At which pressure does the band gap of SiS2 (CdI2 type) come to 1.32 eV, within 0.03 eV? Calculations with LDA in GPAW answer this. The geometries come from an earlier relaxation with HSE06+D3. Results are available for 0, 2, 4 and 8 GPa, and nowhere in between.

First, at 8 GPa: 0.82 eV. A first run at the edge of the range gave a value that was too low. Because settings remain on one side only, 2 GPa is tried next. It gives 1.24 eV. By a linear estimate from the last two runs, the target lies at about 0.9 GPa. Running at 0 GPa, the nearest available setting, gives 1.33 eV. That result is close enough to 1.32 eV, and the search stops after three runs.